This search runs through 11 crystals that contain selenium one at a time, calculating the band gap with LDA in PySCF 2.15.1, until one gives 3.203 eV within 0.100 eV. Structural relaxation was done in advance, with PBEsol.

For each candidate, the mean atomic mass is known in advance. The table lists it.

```
candidate,structure,mean atomic mass (u)
KLiSe,P4/nmm,41.67
Ge5Te2Se2S,P1,80.84
CaSe,rock salt,59.52
MgPbTeSe,Pmm2,109.52
Pb3TeSe2,P2_1/m,151.19
La8Se,P-62m,132.25
Li2Se,antifluorite,30.95
Pb3TeSe2,P-3m1,151.19
Rb2Se,antifluorite,83.30
Al2GaInSe6,P1,71.23
Sr2SeO,P4/mmm,67.55
```

The choice of the next candidate follows a trend from earlier results for crystals that contain selenium: where the mean atomic mass is higher, the band gap is mostly smaller.

The search starts with Al2GaInSe6, which gives 1.127 eV.

This is too low, so the next candidate has a lower mean atomic mass: Li2Se, with 30.95 u. It gives 3.227 eV.

This matches 3.203 eV within the tolerance. The search ends here.